Selecting from crystals that contain tin by Young's modulus

Using GPAW with r2SCAN+D3(BJ), the workflow calculates the Young's modulus of 8 crystals that contain tin one by one until it finds a value of 49.9 GPa, within 2.0 GPa. Each candidate's volume per atom has been calculated before, and the table below summarizes these results.

| candidate | volume per atom (Å³) |
|---|---|
| SnI4 (P-43m) | 46.706 |
| Mg2Sn (antifluorite) | 25.232 |
| HfSnS4 (P3m1) | 22.758 |
| SnSeS (P3m1) | 24.497 |
| SnSe2 (CdI2 type) | 26.272 |
| SnCl4 (P-43m) | 29.651 |
| SnBr4 (P-43m) | 36.303 |
| NaSnP (P6_3mc) | 24.892 |

For crystals that contain tin, a larger volume per atom has mostly been found together with a lower Young's modulus in earlier results. The search uses this to decide which candidate to calculate next. The search starts with SnI4, and the calculation gives 8.8 GPa. This is too low, so the next candidate should have a smaller volume per atom. The choice is SnBr4, whose volume per atom is 36.303 Å³, and it gives 10.0 GPa. With the last result too low, NaSnP is chosen next for its smaller volume per atom of 24.892 Å³. Its calculation gives 58.8 GPa. A straight line through the last two results puts the target at a volume per atom of about 26.973 Å³. Of the remaining candidates, SnSe2 comes closest with 26.272 Å³, and it gives 50.1 GPa. This crystal satisfies the target within the tolerance, which ends the search after four runs.